**Searching crystals that contain platinum for a given maximum atomic spin moment**

The goal: among 8 crystals that contain platinum, find a maximum atomic spin moment of 3.439 μB. Within 0.100 μB is fine. The maximum atomic spin moment comes from LDA, run in VASP 6.6.1, candidate by candidate. First, the density of states near the Fermi level of each candidate. These come from earlier calculations.

```
candidate     structure  DOS within 0.2 eV of the Fermi level (states/eV per atom)
NiPt               R-3m                                                        1.6
MnGaAgPt          F-43m                                                        0.5
Fe3Ni4Pt         I4/mmm                                                        0.9
FeNi4PdPt2         Pmmm                                                        1.3
MnAgPtGe          F-43m                                                        0.4
Fe2Ni2Pt5Si      P4/mmm                                                        1.1
Ni3Pt        Cu3Au type                                                        1.8
FePtB2             Amm2                                                        0.5
```

We look at earlier results for crystals that contain platinum. Those with a higher density of states near the Fermi level mostly show a smaller maximum atomic spin moment. So we choose with that in mind. We start with NiPt. Its maximum atomic spin moment comes out at 0.676 μB. The value is too low, so we move to a lower density of states near the Fermi level. We take MnGaAgPt (0.5 states/eV per atom) and get 3.416 μB. That is within the tolerance of the target. So we have found it, after two runs.